It is to be found which of 10 crystals that contain hafnium reaches a band gap of 1.610 eV to within 0.200 eV. For this, PBEsol calculations in the unnamed plane-wave code are run on one candidate at a time. The following table lists the mean nearest-neighbour distance of the candidates, taken from earlier calculations.

| candidate | structure | mean nearest-neighbour distance (Å) |
|---|---|---|
| HfO2 | fluorite | 2.1840 |
| Hf3NbO8 | Cmmm | 2.1642 |
| Zr3HfIn4N8 | I4mm | 2.2744 |
| ZrHfO4 | Pmmn | 2.0675 |
| HfInN2 | P4/nmm | 2.2628 |
| HfNbAlN3 | P-3m1 | 2.1253 |
| HfMo2 | cubic Laves | 2.8011 |
| HfO2 | P4_2/nmc | 2.0614 |
| Ca2Hf2S3O3 | Fmm2 | 2.2367 |
| Li2HfF6 | P-31m | 2.0120 |

Earlier results for crystals that contain hafnium show that those with a larger mean nearest-neighbour distance mostly have a smaller band gap. This trend is used to guide the choice of candidates. A first calculation was made for ZrHfO4, giving 4.171 eV. Since the result was too high, Zr3HfIn4N8 was chosen next for its larger mean nearest-neighbour distance of 2.2744 Å. A value of 0.000 eV was obtained. Drawing a straight line through the last two results gives a mean nearest-neighbour distance of about 2.1945 Å for the target. Among those left, HfO2 (fluorite) (2.1840 Å) is nearest, and it yielded 3.688 eV. From a straight line through the last two points, the target is expected at a mean nearest-neighbour distance of about 2.2349 Å. The run was made for Ca2Hf2S3O3, whose mean nearest-neighbour distance of 2.2367 Å is closest, giving 1.561 eV. This crystal is therefore taken to be the one sought, and the search is concluded after four runs.